### Determination of the biaxial strain in the (001) plane at which GaFe3 (Cu3Au type) attains a target in-plane stress

The aim is to find the biaxial strain in the (001) plane at which the in-plane stress of GaFe3 (Cu3Au type) equals -0.9 GPa to within 0.2 GPa. Calculations were performed with PBEsol in the unnamed code. The computed settings are restricted to -1.5, -0.75, +0.75 and +1.5 %.

At +1.5 %, the first calculation yields 1.1 GPa. It is known that more stretching needs more tensile stress. As the value so far is too high, the next run used +0.75 % and yielded 0.6 GPa.

The last two results, connected by a straight line, meet the target at about -1.50 %. At -1.5 %, the closest available setting, the result is -2.3 GPa. Drawing a straight line through the last two points places the target at about -0.41 %. The run at -0.75 %, the nearest available setting, gives -1.0 GPa. This value lies within the tolerance of the target, and the search stops here.